Isotropic strain needed for a given volume per atom in YN (rock salt)

At which isotropic strain does YN (rock salt) reach a volume per atom of 14.3 Å³, within 0.1 Å³? Runs with PBEsol in the unnamed code answer this. Runs are possible only at -3, -2.05, 0 and +0.99 %.

At −2.05 % the result is 13.4 Å³. As a stretched lattice has more volume per atom, a value that is too low calls for a step toward 0 %. That run gives 14.3 Å³. The target is met within tolerance after two runs. No further runs.